# Biaxial strain in the (0001) plane as a control on the minimum direct gap of ScGaN2 (P3m1)

This search looks for the biaxial strain in the (0001) plane that brings the minimum direct gap of ScGaN2 (P3m1) to 2.84 eV within 0.04 eV. All runs use r2SCAN in VASP. Runs are possible at -2, -1, 0, +1 and +2 % only, so the answer has to be one of these settings.

At 0 %, the first run yields 2.67 eV. A second run at −1 % is needed, because the value is too low and one point alone does not show the direction. It gives 2.77 eV. The last two runs, joined by a straight line, point to about −1.7 %. The run is made at −2 %, the nearest available setting, with a result of 2.86 eV. With this value inside the tolerance, the search stops after three runs.